The aim was to find the pressure for which Cu3Au4PdSn4 (C2/m) has a density of 12.530 g/cm³, to a tolerance of 0.030 g/cm³. Calculations were carried out with LDA in the unnamed code. Runs are available at 0, 1.5, 3 and 6 GPa and at no other settings.

The first run was performed at 0 GPa and gave 12.387 g/cm³. The current result was too low, and given that pressure raises the density, the appropriate next setting was 3 GPa. This run returned 12.678 g/cm³.

A linear estimate based on the last two runs places the target near 1.5 GPa. We therefore calculated at 1.5 GPa, the closest available setting, and obtained 12.539 g/cm³. The result is within the tolerance, and no further runs were needed. In total the search took three runs.

All of the runs discussed so far are collected in the following table, in the sequence in which they were performed.

| pressure (GPa) | density (g/cm³) |
|---|---|
| 0 | 12.387 |
| 3 | 12.678 |
| 1.5 | 12.539 |